### Finding the biaxial strain in the (100) plane at which Mg3HgO4 (Cmmm) reaches a chosen mean nearest-neighbour distance

This part asks at which biaxial strain in the (100) plane the mean nearest-neighbour distance of Mg3HgO4 (Cmmm) comes to 2.128 Å, with a tolerance of 0.002 Å. To answer this, calculations were run with PET-OMAD-S in UPET 0.3.1. Only a fixed set of settings is available for the runs, namely -2.25, -1.5, -0.75 and 0 %.

The search starts at 0 %, where the result is 2.138 Å. Because stretching a crystal usually moves its atoms apart, and the value at this point is too high, it makes sense to move to -1.5 %. This run gave 2.115 Å. Drawing a straight line through the last two results puts the target at about -0.65 %. The closest available setting is -0.75 %, and there the value is 2.127 Å. The result is within the tolerance, so the search is complete after three runs.